### Search among crystals of space group Pc for a set maximum zone-centre phonon frequency without LO shift

Target: a maximum zone-centre phonon frequency without LO shift of 415.5 cm⁻¹, within 30.0 cm⁻¹, for one of 12 crystals of space group Pc. Calculations are done one at a time with PET-OMAD-S in UPET. Candidates with their known mean atomic mass:

<table>
<tr><th>candidate</th><th>mean atomic mass (u)</th></tr>
<tr><td>HfWO4</td><td>71.05</td></tr>
<tr><td>HgSe2C2</td><td>76.51</td></tr>
<tr><td>TaNbP2</td><td>83.95</td></tr>
<tr><td>CdSe2C2</td><td>58.87</td></tr>
<tr><td>Mg2SiGeN4</td><td>25.67</td></tr>
<tr><td>TaNbN2</td><td>75.47</td></tr>
<tr><td>VMo3C2</td><td>60.47</td></tr>
<tr><td>TaNbSb2</td><td>129.34</td></tr>
<tr><td>HfTiS4</td><td>59.10</td></tr>
<tr><td>ZnSe2C2</td><td>49.47</td></tr>
<tr><td>ZrHfO4</td><td>55.62</td></tr>
<tr><td>La2ZnPd2Sn</td><td>112.46</td></tr>
</table>

Earlier results for crystals of space group Pc show that those with a higher mean atomic mass mostly have a lower maximum zone-centre phonon frequency without LO shift. This guides the choice.

Beginning with ZrHfO4 gives 707.4 cm⁻¹. To bring the value down, HgSe2C2 is chosen (mean atomic mass 76.51 u, higher). Result: 1504.6 cm⁻¹. HgSe2C2 does not fit the trend and moves the value away from the target. The mean atomic mass cannot be the whole story. To bring the value down, TaNbSb2 is chosen (mean atomic mass 129.34 u, higher). Result: 255.3 cm⁻¹. Drawing a straight line through the two latest points gives a mean atomic mass of roughly 122.57 u. La2ZnPd2Sn, with 112.46 u, is nearest and yields 194.2 cm⁻¹. The rule of thumb fails for La2ZnPd2Sn: its result lies further off. The mean atomic mass is only a rough guide. To bring the value up, TaNbP2 is chosen (mean atomic mass 83.95 u, lower). Result: 397.5 cm⁻¹. This is the crystal that was looked for, so the search stops here.